**Which of the crystals of space group P-3m1 has the minimum optical phonon frequency we need**

Out of 9 crystals of space group P-3m1, we want the one with a minimum optical phonon frequency of 53.72 cm⁻¹ within 2.00 cm⁻¹. The minimum optical phonon frequency comes from PBEsol calculations in Quantum ESPRESSO 7.5, done candidate by candidate. From earlier calculations we already know the volume per atom of every candidate. Here they are:

| candidate | volume per atom (Å³) |
|---|---|
| Sr3SeS2 | 27.59 |
| KAlMo2O8 | 15.65 |
| KAgBr2 | 28.00 |
| Cs2PdC2 | 28.18 |
| RbAgBr2 | 29.81 |
| Hf2CN4 | 12.18 |
| CsRbBr2 | 43.08 |
| K2BaMgP2O8 | 13.10 |
| AlGa2InO6 | 10.68 |

To pick candidates we lean on earlier results for crystals of space group P-3m1: those with a larger volume per atom mostly have a lower minimum optical phonon frequency.

First up is Hf2CN4, with a result of 114.64 cm⁻¹.

The result is above the target. We move to a larger volume per atom and pick RbAgBr2 (29.81 Å³), which gives 54.76 cm⁻¹.

This is close enough to the target of 53.72 cm⁻¹, and the search ends with this crystal after two runs.